Determination of the biaxial strain in the (001) plane that yields a prescribed volume per atom in BaAg2SnS4 (I222)

The aim is a volume per atom of 25.25 Å³ for BaAg2SnS4 (I222), with a tolerance of 0.02 Å³. The required biaxial strain in the (001) plane is located by a series of r2SCAN calculations in VASP 6.6.1. The settings considered here are restricted to -0.5, 0, +0.5 and +1 %.

An initial run is made at 0 % and results in 25.38 Å³. It is known that stretching a crystal usually gives it more volume. With the current value too high, the calculation was therefore repeated at -0.5 %, which yielded 25.24 Å³. This lies within the tolerance, and the search was concluded after two runs.